The strain along the line at right angles to a shortest lattice vector under uniaxial stress at which the minimum direct gap of WMoSe4 (single layer) equals 1.687 eV, to within 0.007 eV, is found by calculations in VASP with LAK. Before these calculations, the structures were relaxed with PBEsol. Runs can be carried out at 0, +1.2, +2.4 and +3.6 % and at no other setting.

First run: 0 %, result 1.723 eV. The first run used a setting at one end of the range, and its value was too high. Only settings on one side remain, so the next run uses +2.4 %. It gives 1.645 eV. From the last two runs, a straight line puts the target near +1.1 %. Taking the closest setting, +1.2 %, gives 1.690 eV. The result lies within the tolerance, and the search stops here, after three runs.